### Finding the share of Cl replaced by Br at which CdCl2 (P-4m2) reaches a target lattice parameter a

We look for the share of Cl replaced by Br at which CdCl2 (P-4m2) has a lattice parameter a of 4.051 Å. A difference of 0.004 Å is allowed. The runs use PBE+D3(BJ) in Quantum ESPRESSO. The available settings are 0, 25, 75 and 100 %. Runs at any other setting are not possible.

The first run, at 100 %, gives 4.122 Å. The first setting lies at the end of the range. Its value is too high. So the search continues on the one side that is left, with 25 %. This gives 4.053 Å. This meets the target. The search is over after two runs.